The goal is a density of 4.993 g/cm³ for ZrTi3Si3Ge (Pm), give or take 0.010 g/cm³. The question is what biaxial strain in the (001) plane gets there. We use r2SCAN calculations in VASP 6.6.1 to find out. Runs were possible at a fixed set of settings only. These were -2.4, -1.2, 0, +1.2 and +2.4 %.

We start at 0 %. The result is 5.135 g/cm³. The search tries +1.2 % next and gets 5.064 g/cm³. The reason for this choice is simple. The value was too high, and stretching a crystal usually lowers its density. Fitting a straight line to the last two runs gives about +2.4 %. So the next run is at +2.4 %. It gives 4.994 g/cm³. The result at +2.4 %, 4.994 g/cm³, is within range of 4.993 g/cm³. So +2.4 % is the answer, after three runs.